Among 9 crystals that contain chlorine, one is sought whose volume per atom is 30.6 Å³, within 0.8 Å³. Each candidate is calculated in turn, using PBE+D3 in CP2K 2026.2. The candidates and their known values of mean atomic mass are shown below.

```
candidate,structure,mean atomic mass (u)
Li2ZnCl4,spinel,31.58
BaICl,half-Heusler,99.89
BiSCl,Pnma,92.16
CsRbCl2,R-3m,72.32
Ag2AuCl3,P-3m1,86.51
Cs2BaPbCl6,P4/mmm,82.30
SiGeAs2Cl2,C2,53.58
InCuCl4,C2/m,53.36
Cu3BiP2Cl2,Fmm2,66.56
```

The choice is guided by earlier results. For crystals that contain chlorine, those with a higher mean atomic mass mostly show a larger volume per atom.

The first calculation is for Cs2BaPbCl6. Its volume per atom is 40.4 Å³. Since this is too high, SiGeAs2Cl2 is chosen next. Its mean atomic mass, 53.58 u, is lower. It gives 30.5 Å³. That matches the target. No further crystal needs to be checked.